## Lattice parameter a of Cs2AuSbCl6 (P4/mmm) as a function of pressure

The task is to determine the pressure at which the lattice parameter a of Cs2AuSbCl6 (P4/mmm) reaches 5.12 Å, within 0.01 Å. This is addressed by calculations with PET-OMAD-S in UPET 0.3.1. Only the following settings can be evaluated: 0, 1, 2 and 3 GPa.

The search begins at 0 GPa, which gives 5.22 Å. With the result too high, the next setting is chosen on the side indicated by physics: pressure usually shortens the lattice parameters. The run at 1 GPa returns 5.18 Å.

The last step went in the right direction but not far enough. The next run, at 2 GPa, gives 5.15 Å. A straight line through the last two runs reaches the target at about 3.0 GPa. The nearest available setting is 3 GPa, which gives 5.12 Å. This satisfies the tolerance, and the search is concluded.